The aim was to find the strain along [11-20] under uniaxial stress at which the transverse strain of Si5GeC6 (P3m1) reached -0.207 % within 0.050 %. This was determined from PBEsol calculations in Quantum ESPRESSO. The grid of settings comprised -3, -1.5, +1.5 and +3 % only.

The search began at -1.5 %, where the value was 0.228 %.
The result was too high. It is known that a crystal that is stretched in one direction usually shrinks across it. The search therefore moved to +1.5 %, and this run gave -0.234 %.
The search was thus concluded at +1.5 %, with a value of -0.234 % after two runs.
Between the runs, interpolation gave about +1.32 % as the setting for exactly -0.207 %.